# Which of the crystals of space group Pm has the wanted maximum zone-centre phonon frequency without LO shift

Which of 10 crystals of space group Pm has a maximum zone-centre phonon frequency without LO shift of 260.7 cm⁻¹, within 30.0 cm⁻¹? The maximum zone-centre phonon frequency without LO shift is calculated for one candidate at a time, with SevenNet-0 in SevenNet 0.13.0.

The table below gives the known mean atomic mass of each candidate.

```
candidate,mean atomic mass (u)
Pt3IrSi3Ge,116.79
GeSn2N4,52.30
Pd4PtRuSi3,89.56
In2SiGeO7,40.21
Hf2GeN4,69.38
Si3Ge3Sn2,67.45
NiRu3Si4,59.28
Na2PNO6,18.70
ZrHfGe2O8,45.25
Ni3Ag2PdSn2,91.96
```

Among crystals of space group Pm, earlier results link mean atomic mass and maximum zone-centre phonon frequency without LO shift. A higher mean atomic mass mostly means a lower maximum zone-centre phonon frequency without LO shift. We pick candidates on that basis. In2SiGeO7 is calculated first. Its maximum zone-centre phonon frequency without LO shift is 953.9 cm⁻¹. Too high. Next is Pd4PtRuSi3, whose mean atomic mass is higher (89.56 u). The result is 341.4 cm⁻¹. A straight line through the last two results puts the target at a mean atomic mass of about 96.06 u. Of those left, Ni3Ag2PdSn2 comes nearest, with 91.96 u. It gives 207.5 cm⁻¹. Result: no crystal found. The runs so far and the search rule place the mean atomic mass between 89.56 u and 91.96 u. No untried candidate lies in that range. The closest value came from Ni3Ag2PdSn2, with 207.5 cm⁻¹.